We look for the pressure that gives TlBiS2 (R-3m) a density of 7.68 g/cm³, within 0.05 g/cm³. Each run is an r2SCAN calculation in VASP 6.6.1. Pick the setting from this list: 0, 1, 2 and 4 GPa. Other values cannot be run.

We start at 0 GPa. The result is 7.26 g/cm³. The current value is too low. Because pressure raises the density, the next setting is 1 GPa. This run gives 7.41 g/cm³.

From the last two runs, a straight line points to about 2.8 GPa. We use 2 GPa, the nearest available setting. The result is 7.56 g/cm³. We keep going in the same direction. At 4 GPa we get 7.82 g/cm³. Settings 2 GPa and 4 GPa sit next to each other. The target 7.68 g/cm³ falls between their results. Neither is close enough. The nearer one is 2 GPa, with 7.56 g/cm³. Drawing a line between them, we reach the target at about 2.9 GPa.